Screening point defects in crystals that contain indium for a wanted substitution energy

This search covers 17 point defects in crystals that contain indium and looks for a substitution energy of 1.326 eV within 0.300 eV, using MACE-MPA-0 as implemented in MACE for one candidate after another.

For each candidate, the change in volume per atom is known from earlier calculations and is given in the following table.

```json
[
  {"candidate": "InAlN2", "crystal structure": "Cm", "defect": "Pb-doped, cell of 36 atoms", "change in volume (%)": 3.5},
  {"candidate": "InAgSe2", "crystal structure": "R-3m", "defect": "Zn-doped, cell of 28 atoms", "change in volume (%)": -1.6},
  {"candidate": "InCuTe2", "crystal structure": "I-42d", "defect": "Hg-doped, cell of 32 atoms", "change in volume (%)": -0.2},
  {"candidate": "YScInN3", "crystal structure": "Imm2", "defect": "Hf-doped, cell of 30 atoms", "change in volume (%)": -1.6},
  {"candidate": "GaIn3N4", "crystal structure": "P3m1", "defect": "O-doped, cell of 32 atoms", "change in volume (%)": 0.4},
  {"candidate": "Sc3InO", "crystal structure": "Pm-3m", "defect": "P-doped, cell of 35 atoms", "change in volume (%)": 3.9},
  {"candidate": "AlGa2InO6", "crystal structure": "R3", "defect": "Zn-doped, cell of 40 atoms", "change in volume (%)": -1.0},
  {"candidate": "Al2Ga3InSb6", "crystal structure": "P31m", "defect": "Si-doped, cell of 36 atoms", "change in volume (%)": -0.3},
  {"candidate": "AlGa3In4N8", "crystal structure": "P3m1", "defect": "Sn-doped, cell of 48 atoms", "change in volume (%)": -0.2},
  {"candidate": "GaIn2P3", "crystal structure": "P3m1", "defect": "Pb-doped, cell of 24 atoms", "change in volume (%)": 1.2},
  {"candidate": "Al2InAsP2", "crystal structure": "P3m1", "defect": "O-doped, cell of 24 atoms", "change in volume (%)": -3.6},
  {"candidate": "Sc2Al3InN6", "crystal structure": "P31m", "defect": "C-doped, cell of 36 atoms", "change in volume (%)": 1.0},
  {"candidate": "Ba2MgInGe2", "crystal structure": "Pmm2", "defect": "Mn-doped, cell of 24 atoms", "change in volume (%)": -1.2},
  {"candidate": "Al2Ga3InP6", "crystal structure": "Pmm2", "defect": "Zn-doped, cell of 24 atoms", "change in volume (%)": 0.1},
  {"candidate": "In2SbAs", "crystal structure": "R3m", "defect": "Te-doped, cell of 28 atoms", "change in volume (%)": 0.6},
  {"candidate": "Ga2InN3", "crystal structure": "P6_3mc", "defect": "Ti-doped, cell of 36 atoms", "change in volume (%)": -1.5},
  {"candidate": "InSb", "crystal structure": "zinc blende", "defect": "Ti-doped, cell of 32 atoms", "change in volume (%)": -0.6}
]
```

A useful guide for point defects in crystals that contain indium: in earlier results, a larger change in volume per atom mostly came with a higher substitution energy. We choose candidates with this in mind.

For P-doped Sc3InO, the first candidate, the substitution energy is 4.157 eV. That is too high, so next we take a crystal with a smaller change in volume per atom: Pb-doped GaIn2P3, whose change in volume per atom is 1.2 %. It gives 1.334 eV. That meets the target of 1.326 eV within the tolerance, and the search stops here.